The question is at which biaxial strain in the (001) plane the density of NiAs2 (Pnnm) reaches 7.05 g/cm³, within 0.01 g/cm³. Calculations with r2SCAN in VASP answer it. Each run must use one of the settings -1.6, -0.8, 0, +0.8 and +1.6 %.

A first calculation at 0 % yields 7.11 g/cm³. The value so far is too high. It is known that stretching a crystal usually lowers its density. The next setting is chosen on the side this points to. That setting is +1.6 %. It gives 6.99 g/cm³. A linear estimate from the last two runs puts the target near +0.80 %. The run is made at +0.8 %, the closest setting. The result is 7.05 g/cm³. The tolerance is met. The search is complete after three runs.